# Matching a wanted band gap within a set of crystals of space group C2

Which of 10 crystals of space group C2 has a band gap of 4.532 eV, within 0.100 eV? The band gap is calculated for one candidate at a time, with PBE in the unnamed plane-wave code. The table below shows the formation energy for each candidate. The values come from earlier calculations.

```
candidate,formation energy (eV/atom)
ZrWO5,-2.648
ZnHg2Te3,-0.182
Ga6Sb2AsP3,-0.271
LuTaO4,-3.149
Na3LiAl4O8,-2.585
Ge3Se2O4,-1.030
Ge2SnO6,-1.501
Ti3TaSi6Ge2,-0.483
Si2GeCO8,-1.953
YAl4GaN6,-0.937
```

For crystals of space group C2, earlier results link the formation energy and the band gap. A higher formation energy mostly means a smaller band gap. The choice of candidates follows this rule.

1. The first candidate is YAl4GaN6. Its band gap comes out at 2.950 eV.
2. Since the value is too low, we move to a lower formation energy. The candidate is Si2GeCO8 (-1.953 eV/atom), which gives 4.508 eV.

The value fits the target within the tolerance. The search ends after two runs.